For SrTiO3 (cubic perovskite), the strain along [111] under uniaxial stress is sought at which the uniaxial stress equals 6.5 GPa within a tolerance of 0.7 GPa. The calculations are done with PBEsol in VASP. Calculations can be carried out only at the following settings: -2.4, -1.2, +1.2 and +2.4 %.

At -2.4 %, the first calculation yields -7.1 GPa. With the value too low, the choice of the next setting follows from physics: more stretching needs more tensile stress. The run at +1.2 % gives 3.3 GPa. Taking the last two runs and assuming a straight line, the target is expected near +2.3 %. The nearest possible setting is +2.4 %, and it gives 6.5 GPa. The target is thus met within the tolerance, and the search concludes after three runs.

A complete list of the runs, given in the order in which they were performed, is provided in the table below.

| strain (%) | uniaxial stress (GPa) |
|---|---|
| -2.4 | -7.1 |
| 1.2 | 3.3 |
| 2.4 | 6.5 |